At which biaxial strain in the (11-20) plane the minimum direct gap of GaAlP2 (R3m) reaches 2.23 eV, within 0.01 eV, is determined below by a series of MS2 calculations in VASP. Before these calculations, all structures were relaxed with PBEsol. The available runs are restricted to the settings -2.25, -1.5, -0.75 and 0 %.

The initial run is made at -1.5 % and gives 2.31 eV. As the value is too high and its dependence on the setting is not yet known, the next run is placed at -2.25 %. It gives 2.23 eV. The value is within the tolerance of the target, so the search stops here, after two runs in total.